## A target formation energy among crystals that contain scandium

Which of 10 crystals that contain scandium has a formation energy of -0.4206 eV/atom, within 0.0900 eV/atom? We calculate the formation energy for one candidate at a time with PBEsol in the unnamed plane-wave code. Earlier calculations give the volume per atom of each candidate, as listed below.

```
candidate	structure	volume per atom (Å³)
ScGa2InO6	P-3m1	11.2
Sc2AlFeO6	Fm-3m	9.4
MgSc2NbO6	R32	11.7
Sc2GaInN4	R-3m	11.1
Sc2AsO	R-3m	15.0
Sc5InN6	C2/m	11.4
ScGaN2	P3m1	12.7
ScAl3	Cu3Au type	16.9
ScAl2InO6	Cm	10.6
ScNi6TeC2S	Pm	13.2
```

For crystals that contain scandium, a larger volume per atom has mostly gone along with a higher formation energy in earlier results. That trend guides which candidate to try.

We begin with ScGa2InO6, whose formation energy comes out as -2.2831 eV/atom. With the result below the target, we try Sc2AsO, whose volume per atom of 15.0 Å³ is larger. Its result is -2.0317 eV/atom. That is too low, so we turn to a crystal with a larger volume per atom: ScAl3, whose volume per atom is 16.9 Å³. It gives -0.4784 eV/atom. This is the crystal we were looking for, so the search stops here.